Consider Ge5Sn3 (R3). Calculations with r2SCAN in VASP 6.6.1 are used to find the share of Ge replaced by Si at which its density of states near the Fermi level equals 0.239 states/eV per atom, to within 0.005 states/eV per atom. The setting cannot be varied freely here, because results can be obtained at 0, 20, 60, 80 and 100 % and at no other values.

We begin at 20 % and obtain 0.275 states/eV per atom. The value is above the target. Since one run alone does not show the direction, we try 80 % next and obtain 0.217 states/eV per atom. If the last two results are joined by a straight line, the target falls at about 57 %. We calculate at 60 %, the available setting nearest to it, and get 0.239 states/eV per atom. This falls within the tolerance, and with it the search ends after three runs in all.